**Search over strain along [11-20] under uniaxial stress for a wanted uniaxial stress in Mg3ZnO4 (R-3m)**

At which strain along [11-20] under uniaxial stress does the uniaxial stress of Mg3ZnO4 (R-3m) reach 2.7 GPa, within 0.3 GPa? Answered by rigid-ion Morse calculations in LAMMPS. Only -1, -0.5, +0.5 and +1 % are available as settings.

Run 1, at -0.5 %, gives -1.3 GPa.

More stretching needs more tensile stress. With the value too low, this points to +1 %, which gives 2.5 GPa. That meets the target of 2.7 GPa within tolerance after two runs. Search complete.